Calculations with PBEsol in VASP are used to find the share of Zr replaced by Hf at which the bulk modulus of ZrN (rock salt) matches 293 GPa, with a tolerance of 1 GPa. Runs were possible at 0, 25, 50, 75 and 100 % only, and the discussion below is confined to these settings.

Beginning at 75 %, the first run returns 287 GPa.

As the value falls short of the target and the direction of change is not yet known, a second run is carried out at 50 %. It gives 281 GPa.

Linear estimation from the two latest runs suggests a setting of about 100 %. The nearest available choice, 100 %, is calculated next and yields 294 GPa.

With 294 GPa at 100 %, the target of 293 GPa is met, and the search ends after three runs.